Target for ZrPtGe (half-Heusler): a mean nearest-neighbour distance of 2.5958 Å, within 0.0030 Å. I change the pressure and calculate each setting with PBEsol in Quantum ESPRESSO 7.5. I can only run the calculations at 0, 3, 6 and 12 GPa.

The first run, at 0 GPa, gives 2.6535 Å. So far the result is too high. I know that pressure usually brings the atoms closer together, so the next setting to try was 6 GPa. It gave 2.6229 Å. Drawing a straight line through the last two points puts the target near 11.3 GPa. At 12 GPa, the nearest available, the result is 2.5966 Å. That matches 2.5958 Å within tolerance. Done.